The aim is a volume per atom of 23.638 Å³ for PbSe (rock salt), within 0.300 Å³. The share of Pb replaced by Ge required is searched for with PET-OMAD-S in UPET 0.3.1. No settings other than 0, 25, 50, 75 and 100 % were considered in the runs.

Starting at 50 %, a value of 25.348 Å³ is obtained. This is too high, and the direction of the required change is not known from one run, so a second run is made at 0 %. It gives 28.435 Å³.

Linear estimation from the last two results gives about 78 %. At 75 %, the nearest setting available, 23.566 Å³ is obtained. The target is thus met within the tolerance after three runs.

The complete sequence of runs is given in the table below.

| share replaced (%) | volume per atom (Å³) |
|---|---|
| 50 | 25.348 |
| 0 | 28.435 |
| 75 | 23.566 |